The aim is to find the pressure at which Al2GaInO6 (R3) has a minimum direct gap of 3.527 eV to within 0.010 eV. Each run is a PBEsol calculation in VASP 6.6.1. The accessible settings are limited to 0, 2.5, 5 and 7.5 GPa.

We start at 0 GPa and obtain 3.333 eV. Too low a value from the first run, made at the outermost setting, leaves one side to search. Running 2.5 GPa next yields 3.434 eV. A straight line through the last two runs reaches the target at about 4.8 GPa. The nearest available setting is 5 GPa, which gives 3.530 eV. The tolerance is met, and the search concludes.